This search asks at which biaxial strain in the (001) plane FeNi2Pt3 (Pmmm) reaches a volume per atom of 13.862 Å³, within 0.010 Å³. VASP with PBE supplies the values. The available runs use 0, +0.5, +1 and +1.5 %, and nothing lies in between.

The search begins at 0 %, which gives 13.608 Å³. So far the value is too low. We know that stretching a crystal usually gives it more volume. This points to +1 % as the next setting, and it yields 13.779 Å³. The last two runs, joined by a straight line, point to about +1.49 %. At +1.5 %, the nearest available setting, we find 13.869 Å³. The search ends here, since the result matches 13.862 Å³ within the tolerance.